## Volume per atom of Ge7Sn (P3m1) as a function of biaxial strain in the (0001) plane

This search finds the biaxial strain in the (0001) plane that brings the volume per atom of Ge7Sn (P3m1) to 26.06 Å³, with a tolerance of 0.06 Å³. All runs were done with PBEsol in SIESTA 5.4.2. Only the settings 0, +1, +2 and +3 % can be used here, so any value in between has to be judged from these runs.

Run 1 is at 0 % and yields 24.83 Å³. At this point the result is too low. It is known that stretching a crystal usually gives it more volume. Following that, the next run uses +2 %, and the value there is 25.64 Å³. Fitting a straight line to the last two runs gives about +3.0 %. The nearest available setting, +3 %, yields 26.06 Å³. That result is close enough to the target, and the search ends.

The table below lists all runs described above, in the order in which they were made.

| strain (%) | volume per atom (Å³) |
|---|---|
| 0 | 24.83 |
| 2 | 25.64 |
| 3 | 26.06 |